Runs with GFN1-xTB in tblite 0.8.0 are used to find the biaxial strain in the (0001) plane at which the mean nearest-neighbour distance of Ti5C2N3 (R-3m) equals 2.0808 Å within 0.0010 Å. Calculations are available only at the following settings: -3, -2, -1 and 0 %.

The first run, at 0 %, gives 2.0974 Å.
So far the result is too high. It is known that stretching a crystal usually moves its atoms apart. The search therefore continues with -2 % and obtains 2.0814 Å.
Here the result meets the tolerance, and the search ends.